# Worked example: choosing among crystals that contain cobalt by Young's modulus

Consider 14 crystals that contain cobalt. Using MACE-MPA-0 in MACE 0.3.16, we calculate the Young's modulus candidate by candidate until one reaches 316.62 GPa within 8.00 GPa.

The volume per atom of every candidate is already known from earlier calculations, and the values are collected in the following table.

<table>
<tr><th>candidate</th><th>structure</th><th>volume per atom (Å³)</th></tr>
<tr><td>CoPb2TeSe2</td><td>P3m1</td><td>25.2</td></tr>
<tr><td>Fe3Co2Ni7</td><td>Pmm2</td><td>11.2</td></tr>
<tr><td>CoMoSi</td><td>half-Heusler</td><td>14.3</td></tr>
<tr><td>Mn2FeCo3Ni6</td><td>Pmm2</td><td>11.3</td></tr>
<tr><td>CoNiIr2Si4</td><td>Pm</td><td>13.3</td></tr>
<tr><td>Y2AlCoO6</td><td>P-6m2</td><td>12.4</td></tr>
<tr><td>ZnFeCo2Ni4</td><td>Pmm2</td><td>11.4</td></tr>
<tr><td>FeCo2NiB4</td><td>Pm</td><td>7.8</td></tr>
<tr><td>Ti7CoSi8</td><td>Pm</td><td>14.3</td></tr>
<tr><td>InCo2Ni</td><td>Cmmm</td><td>13.3</td></tr>
<tr><td>CoNi3Pd2</td><td>C2</td><td>12.6</td></tr>
<tr><td>BaCoPtAs2</td><td>I-4m2</td><td>21.5</td></tr>
<tr><td>CoCuSi4</td><td>R-3m</td><td>13.8</td></tr>
<tr><td>TaAlCoRu</td><td>P4mm</td><td>14.0</td></tr>
</table>

For crystals that contain cobalt, earlier results indicate that volume per atom and Young's modulus mostly run against each other. A larger volume per atom tends to mean a smaller value of Young's modulus, and we let this steer the search. The first candidate is Ti7CoSi8, and its Young's modulus comes out as 198.26 GPa. That falls short, so we pick a candidate with a smaller volume per atom, namely FeCo2NiB4 (7.8 Å³), which yields 316.78 GPa. The result meets the condition, so this is the crystal sought, found after two runs.